**K2MgCrF6 (I4/mmm): finding the pressure that gives a wanted lattice parameter c**

The question is which pressure gives K2MgCrF6 (I4/mmm) a lattice parameter c of 8.4632 Å, within 0.0400 Å. It was answered by calculations with PBE in CP2K 2026.2. Calculations are available only at the following settings: 0, 2.5, 5 and 10 GPa.

The search begins at 0 GPa, which gives 8.9389 Å. The value so far is too high. Since pressure usually shortens the lattice parameters, the next setting to try is 2.5 GPa, which gives 8.7182 Å. A straight line through the last two runs reaches the target at about 5.4 GPa. The nearest available setting is 5 GPa, which gives 8.5658 Å. The direction was right, but the step fell short. The next run, at 10 GPa, gives 8.3479 Å. Here the available settings are simply too coarse. The target of 8.4632 Å falls between neighbouring settings 5 GPa and 10 GPa, and neither result is within the tolerance. Interpolating in a straight line gives about 7.4 GPa. The closest actual result is 8.5658 Å, for 5 GPa.